Which of 13 crystals with the rock-salt structure reaches a minimum direct gap of 4.0 eV, within 0.2 eV? We compute candidates one by one using GLLB-SC in GPAW. The structures come from an earlier relaxation with PBEsol, a different method from the one used here.

Known beforehand for all candidates, the mean atomic mass is:

```
candidate  mean atomic mass (u)
CsH                        67.0
SrTe                      107.6
RbCl                       60.5
CaTe                       83.8
TlBr                      142.1
BaO                        76.7
RbI                       106.2
BaTe                      132.5
NaH                        12.0
MgTe                       76.0
CaSe                       59.5
MgSe                       51.6
RbH                        43.2
```

The choice follows a trend from earlier results: in crystals with the rock-salt structure, the mean atomic mass and minimum direct gap mostly move in opposite directions, so a higher mean atomic mass points to a smaller minimum direct gap. The calculation for RbCl, our first pick, gives 9.8 eV. We need a lower value and turn to TlBr, with a higher mean atomic mass of 142.1 u. It returns 3.6 eV. From the last two results, a straight line places the target at a mean atomic mass of about 136.8 u. BaTe, with 132.5 u, lies closest and yields 3.5 eV. BaTe goes the wrong way despite its mean atomic mass. The mean atomic mass alone does not decide the outcome, and the search goes on. We need a higher value and turn to SrTe, with a lower mean atomic mass of 107.6 u. It returns 4.0 eV. That matches 4.0 eV, and the search ends with this crystal after four runs.